The biaxial strain in the (001) plane at which the mean nearest-neighbour distance of SiGe (P2_1/m) reaches 2.3869 Å, within 0.0020 Å, was determined from PBEsol calculations performed with GPAW 26.7.0. The available settings are restricted to -2, -1, 0, +1 and +2 %.

A value of 2.3784 Å resulted from the initial run at 0 %. The value obtained so far was too low. Since stretching a crystal usually moves its atoms apart, the search moved to +2 %, which gave 2.3928 Å. From a straight line through the two most recent points, the target is expected at about +1.2 %. The run at +1 %, the nearest available setting, yielded 2.3864 Å. This result agrees with the target within the tolerance, so that no further runs were required.